For ZrHf5N6 (C2/m), the density depends on the biaxial strain in the (001) plane. The search seeks a density of 13.24 g/cm³, within 0.02 g/cm³. The calculations use UPET with PET-OMAD-S. The possible settings are -3, -2, -1 and 0 %. Values between them were not calculated.

The search starts at 0 %. This gives 12.92 g/cm³. The last result was too low. In general, stretching a crystal usually lowers its density. This led to -2 % as the next setting, with a result of 13.18 g/cm³.

The value moved toward the target but did not reach it. So -3 % is tried next. It gives 13.29 g/cm³. The search ended without a suitable setting. The settings -3 % and -2 % are neighbours, and the target lies between their results. Neither result is within the tolerance. The closest is -3 %, with 13.29 g/cm³. Linear interpolation places the target of 13.24 g/cm³ at about -2.5 %.